**Adjusting thickness of a film with (11-20) faces in CaSi2 (R-3m) until the mean nearest-neighbour distance matches the target**

Goal: a mean nearest-neighbour distance of 2.492 Å for CaSi2 (R-3m), within 0.004 Å, by tuning the thickness of a film with (11-20) faces. Calculations: PBEsol in VASP 6.6.1. For this, I am restricted to runs at 3.8, 5.7, 7.6 and 9.5 Å.

Starting at 3.8 Å, I get 2.474 Å. My starting point was already at the end of the range, and the result there was too low. That leaves only one direction to go, so the next run was 7.6 Å, which gave 2.530 Å.

The results at 3.8 Å and 7.6 Å bracket the target. I ran 5.7 Å between them and got 2.489 Å. This is within tolerance, so the search ends after three runs.